The biaxial strain in the (10-10) plane is sought at which Se (P3_221) has a maximum zone-centre phonon frequency without LO shift of 201.0 cm⁻¹ (tolerance 0.4 cm⁻¹). Runs are done with PBE+D3(BJ) in GPAW. Calculations are restricted to the settings -1.6, -0.8, 0, +0.8 and +1.6 %.

The initial calculation is made at −0.8 % and returns 205.3 cm⁻¹. The value exceeds the target. To establish which way to go, a run at +0.8 % follows. It gives 201.1 cm⁻¹. The search ends here, since the result is close enough to the target. Total: two runs.